The aim here is to identify, among 10 crystals of four elements, a crystal whose maximum zone-centre phonon frequency without LO shift equals 807.29 cm⁻¹ within 20.00 cm⁻¹. Candidates are calculated one after another with SevenNet-0 in SevenNet 0.13.0.

The table below gives the mean atomic mass of every candidate, which is known in advance.

| candidate | structure | mean atomic mass (u) |
|---|---|---|
| Co3Rh3WMo | P-4m2 | 95.7 |
| CsNaBeF4 | P6_3 | 34.4 |
| LaZrFe4Si4 | C2/m | 56.6 |
| SiGeSnO6 | Cc | 35.0 |
| TiTa4WC6 | C2/m | 85.6 |
| ScTaPb2O6 | Pmm2 | 73.6 |
| LuPb2AsSe6 | P4/mmm | 113.8 |
| Ag2Au2SeO | Amm2 | 117.4 |
| ScGaAu2S4 | P-3m1 | 79.6 |
| HfTiIn2Si2 | P-3m1 | 85.4 |

Among crystals of four elements, a higher mean atomic mass has in earlier results mostly gone together with a lower maximum zone-centre phonon frequency without LO shift. The search draws on this tendency. The first candidate is LuPb2AsSe6, for which the maximum zone-centre phonon frequency without LO shift comes out as 222.66 cm⁻¹. This result is too low, so a crystal with a lower mean atomic mass is taken next: LaZrFe4Si4, with a mean atomic mass of 56.6 u. It gives 424.69 cm⁻¹. Being too low, this value points to a crystal with a lower mean atomic mass. CsNaBeF4, with 34.4 u, is calculated next and gives 810.05 cm⁻¹. The result matches the target of 807.29 cm⁻¹, so this crystal is the one sought.